Target: a mean nearest-neighbour distance of 1.966 Å for Li6TeO6 (R-3), with a tolerance of 0.003 Å. We vary the biaxial strain in the (0001) plane and calculate each case with PET-OMAD-S in UPET 0.3.1. The settings we can actually compute are 0, +1.2, +2.4 and +3.6 %, and no others.

At 0 % the result is 1.909 Å.

We are too low at the moment. We know that stretching a crystal usually moves its atoms apart. That points to +2.4 %, which gives 1.950 Å.

From the last two runs, a straight line gives about +3.3 %. Closest available is +3.6 %, which gives 1.966 Å.

The result matches 1.966 Å within the tolerance, which ends the search after three runs.